A worked search through crystals of four elements for a given effective hole mass

Here it is shown how one of 9 crystals of four elements can be found with an effective hole mass within 0.07 mₑ of 0.56 mₑ. Each calculation is made with r2SCAN in the unnamed plane-wave code and covers a single candidate. The crystal structures used here had been relaxed beforehand with a different method, LDA. For each candidate, the band gap has been calculated before. The values are as follows.

| candidate | band gap (eV) |
|---|---|
| LaYNb2O8 (C2) | 4.039 |
| Be2Cd2HgTe5 (R3m) | 1.066 |
| Zn3BeCd4Te8 (Pm) | 1.687 |
| Ga2In3As2P3 (Imm2) | 1.020 |
| Ga2BSbP2 (P1) | 0.543 |
| LaLuNb2O8 (C2) | 4.014 |
| LaScNb2O8 (C2) | 3.755 |
| ZnCd2Te2Se (Imm2) | 1.255 |
| LaNb2AlO8 (C2) | 3.603 |

In earlier results for crystals of four elements, crystals with a larger band gap mostly showed a larger effective hole mass. Candidates are therefore picked with this trend in mind.

A value of 1.87 mₑ is obtained for LaYNb2O8, the first candidate.

A smaller band gap should bring the value down, so Zn3BeCd4Te8 is chosen, with 1.687 eV. Its result is 0.31 mₑ.

The result lies below the target. For this reason LaNb2AlO8 is taken next, as its band gap is larger (3.603 eV). A value of 1.57 mₑ is obtained.

The search ends without a match. From the results obtained so far and the rule used to guide the search, the wanted crystal is expected to have a band gap between 1.687 eV and 3.603 eV, but none of the untried candidates falls in that range. The closest result, 0.31 mₑ, was obtained for Zn3BeCd4Te8.